The task is to find the biaxial strain in the (001) plane that brings the volume per atom of Ge3SnS4 (C2/m) to 19.49 Å³. A deviation of up to 0.03 Å³ is accepted. We use PBEsol in GPAW. The available settings are -3, -2, -1 and 0 %. No others can be used.

The first run, at 0 %, gives 20.16 Å³.

The current result is too high. Because stretching a crystal usually gives it more volume, the search turned to −1 %, which gave 19.90 Å³.

By a linear estimate from the last two runs, the target lies near −2.6 %. The closest setting is −3 %. Its result is 19.49 Å³.

This is close enough to the target of 19.49 Å³. The search stops here.